# On the share of Cd replaced by Zn needed for a given lattice parameter a in CdCN2 (R-3m)

Calculations with PBEsol in the unnamed code are used to find at which share of Cd replaced by Zn the lattice parameter a of CdCN2 (R-3m) comes to 3.3209 Å, within 0.0200 Å. Runs could be performed at 0, 33.3, 66.7 and 100 % and at no other settings.

A first calculation at 33.3 % gives 3.4268 Å. Too high as it stands, the result leaves the direction open, so the next run is placed at 0 %. It gives 3.5267 Å. Drawing a straight line through the last two results puts the target near 69 %, so the next run is at 66.7 %, the closest setting available. It gives 3.3237 Å. Since this is within the tolerance of the target value, the search was complete after three runs.